The search described here concerns the thickness of a film with (100) faces at which the minimum direct gap of LiSiNO (Pca2_1) attains 3.384 eV, allowing a deviation of 0.020 eV. It relies on calculations with rev-vdW-DF2, run in VASP. The atomic positions and cell shapes were taken from earlier relaxations carried out with PBEsol. Only the settings 5.2, 7.8, 10.4 and 13 Å are accessible to calculation.

The first run, at 7.8 Å, gives 3.529 eV. This value is too high, and a single run does not indicate in which direction to proceed. A second run is therefore made at 13 Å, giving 3.707 eV. The previous run departed further from the target. The search accordingly continues at 5.2 Å, in the opposite direction, and returns 3.389 eV. The value falls within the accepted tolerance, which brings the search to an end after three runs.